Identifying a crystal with a chosen change in volume per atom among silver-doped crystals that contain oxygen

We search 15 silver-doped crystals that contain oxygen for one with a change in volume per atom of 4.8 % to within 0.2 %, computing each candidate in turn with PBEsol in VASP.

The table lists the distance to the site's neighbours for every candidate, taken from previous calculations.

```
candidate	crystal structure	defect	mean distance to neighbours (Å)
TiSiO4	Cmmm	Ag-doped, cell of 24 atoms	2.043
YZnGaO4	R3m	Ag-doped, cell of 28 atoms	2.200
GeSnO4	P-42_1m	Ag-doped, cell of 24 atoms	2.065
Mg3CdO4	Amm2	Ag-doped, cell of 32 atoms	2.185
MgNi4O8	R-3m	Ag-doped, cell of 26 atoms	2.133
Ba2ZrNbO6	P4/mmm	Ag-doped, cell of 40 atoms	2.981
Li2CuO2	Immm	Ag-doped, cell of 25 atoms	2.121
Ba6Ni5O15	R32	Ag-doped, cell of 26 atoms	2.144
MgO	rock salt	Ag-doped, cell of 32 atoms	2.234
Na2CaOF2	P4/mmm	Ag-doped, +1% biaxial strain in the (001) plane, cell of 24 atoms	2.335
SiO2	P4_2/mnm	Ag-doped, cell of 24 atoms	1.986
Na2SO4	Fddd	Ag-doped, cell of 28 atoms	2.482
MgZn2O3	P31m	Ag-doped, cell of 36 atoms	2.201
CoPtO2	R-3m	Ag-doped, cell of 28 atoms	2.104
MgZnGeSnO6	R3	Ag-doped, cell of 40 atoms	2.248
```

Among silver-doped crystals that contain oxygen, previous calculations indicate that those with a larger distance to the site's neighbours tend to have a smaller change in volume per atom. The search uses this trend.

1. Starting with Ag-doped Na2CaOF2, we obtain a change in volume per atom of −1.9 %.
2. This is too low, so a crystal with a smaller distance to the site's neighbours follows: Ag-doped SiO2, with 1.986 Å. It gives 5.7 %.
3. From a straight line through the latest two points, the target corresponds to a distance to the site's neighbours of about 2.027 Å. We calculate Ag-doped TiSiO4 (2.043 Å), the closest match, and obtain 4.9 %.

After three runs, this crystal is identified as the one sought.